Using PBEsol in VASP, I calculate the effective electron mass of 12 crystals that contain indium one at a time until one reaches 0.045 mₑ within 0.010 mₑ.

Earlier calculations provide the band gap for all candidates, as follows.

| candidate | structure | band gap (eV) |
|---|---|---|
| Al5GaIn2As8 | I-4m2 | 0.91 |
| GaInBN3 | Imm2 | 1.05 |
| AlGaIn4As3P3 | Cm | 0.31 |
| LaLuIn2O6 | R32 | 2.64 |
| YIn2BiO6 | P-3m1 | 1.28 |
| YGa3In2N6 | P3m1 | 0.56 |
| Al4GaInN6 | P3m1 | 1.42 |
| Zn2GaIn3Te8 | C2 | 0.86 |
| YInN2 | Pm | 0.98 |
| Al3InCu2Au2Te8 | C2 | 0.45 |
| YAl2Ga2InN6 | Cm | 1.56 |
| Al4In2Sb3As3 | Cm | 0.31 |

In earlier results for crystals that contain indium, the effective electron mass was mostly larger when the band gap was larger. This guides the search.

First I calculate Zn2GaIn3Te8 and get 0.097 mₑ.

Too high, so I move to a smaller band gap and pick YGa3In2N6 (0.56 eV). The result is 0.105 mₑ.

The result for YGa3In2N6 moved away from the target, against the rule of thumb, so the band gap is not all that counts. I continue the search. Being too high, the value points to a smaller band gap. Accordingly, AlGaIn4As3P3 (0.31 eV) is calculated next, giving 0.038 mₑ.

This is the crystal I was looking for, so the search ends here.